Which of 8 crystals that contain nitrogen has a formation energy of 0.65 eV/atom, give or take 0.05 eV/atom? To answer this, we calculate the formation energy of one candidate after another, using PBE+D3(BJ) in Quantum ESPRESSO.

Earlier calculations already give the volume per atom for each candidate, as listed in the following table.

| candidate | structure | volume per atom (Å³) |
|---|---|---|
| Ca2NF | P-3m1 | 15.407 |
| Al2GaB3As3N3 | P-62m | 15.380 |
| Al2PN | P3m1 | 14.849 |
| CdTe3N | C2/m | 24.484 |
| GaSbN2 | P3m1 | 15.650 |
| B4PN3 | P-6m2 | 10.711 |
| GaBSbN | P-6m2 | 18.196 |
| AgS2N | Imm2 | 17.584 |

Among crystals that contain nitrogen, earlier results show that the formation energy is mostly higher when the volume per atom is larger, which gives us a sensible order in which to test the candidates.

The first candidate is AgS2N, and the calculation gives 0.43 eV/atom.

That falls short of the target, so we move to GaBSbN, which has a larger volume per atom of 18.196 Å³. The calculation gives 0.62 eV/atom.

This matches the target of 0.65 eV/atom, so the search stops after two runs.